**Screening point defects in crystals that contain titanium by defect formation energy**

The task is to pick from 11 point defects in crystals that contain titanium the one whose defect formation energy is 10.2 eV, to within 0.5 eV. Each candidate in turn is calculated with r2SCAN+rVV10, using the unnamed plane-wave code.

We already know the outward shifts of the neighbours from earlier calculations. They are:

```
candidate    crystal structure                                                      defect  mean outward shift of neighbours (Å)
Ti2CoNi2Si4               P3m1                         Ni-on-Co antisite, cell of 36 atoms                                 0.027
TiCoSb            half-Heusler                                Co vacancy, cell of 23 atoms                                -0.038
BaTi2PbO6                 Imm2                                Ti vacancy, cell of 29 atoms                                 0.239
Ti2MoSi6                  C222                                Mo vacancy, cell of 35 atoms                                -0.044
Ba2ZrTiO6                Fm-3m                                Ba vacancy, cell of 39 atoms                                 0.072
ZrTiNbN3                  Imm2                         Zr-on-Nb antisite, cell of 30 atoms                                -0.003
TiAl2NiCu4                Pmmm                         Ni-on-Ti antisite, cell of 32 atoms                                -0.034
HfTiPb2O6                 P4mm                  O vacancy (next to 1 Hf), cell of 29 atoms                                 0.235
TiNbAl6                   C2/m  Al vacancy (next to 8 Al, 1 Nb and 3 Ti), cell of 23 atoms                                -0.033
ZrTi2Pb3O9                  Cm           Zr-on-Pb antisite (5-fold site), cell of 30 atoms                                -0.157
TiCo6Mo                  P-6m2                  Co vacancy (site 1 of 2), cell of 23 atoms                                -0.015
```

Earlier results for point defects in crystals that contain titanium link the two properties: a larger outward shift of the neighbours usually means a higher defect formation energy. We use this to choose. The first candidate is the Ti vacancy in BaTi2PbO6. Its defect formation energy comes out as 13.7 eV. This lies above the target. We move to a smaller outward shift of the neighbours and pick the Ba vacancy in Ba2ZrTiO6 (0.072 Å). It gives 10.1 eV. This is the crystal we looked for.